Setting the Fermi velocity of CoNiTe2 (P-3m1) by adjusting the strain along [0001] under uniaxial stress

Aim: find the strain along [0001] under uniaxial stress at which CoNiTe2 (P-3m1) has a Fermi velocity of 3.435 ×10⁵ m/s, within 0.008 ×10⁵ m/s, using PBE in VASP 6.6.1. Settings are limited to -2, -1, 0, +1 and +2 %.

The first run, at -1 %, gives 3.387 ×10⁵ m/s. That is too low, and one run does not show which way to go, so a second run follows at 0 %: 3.338 ×10⁵ m/s. Drawing a straight line through the last two results puts the target near -2.0 %. The closest available setting is -2 %, which gives 3.437 ×10⁵ m/s. The target, 3.435 ×10⁵ m/s, is reached within tolerance, so the search ends here after three runs.

In order of execution, the runs described above were:

```
strain (%)  mean Fermi velocity (×10⁵ m/s)
-1                                   3.387
0                                    3.338
-2                                   3.437
```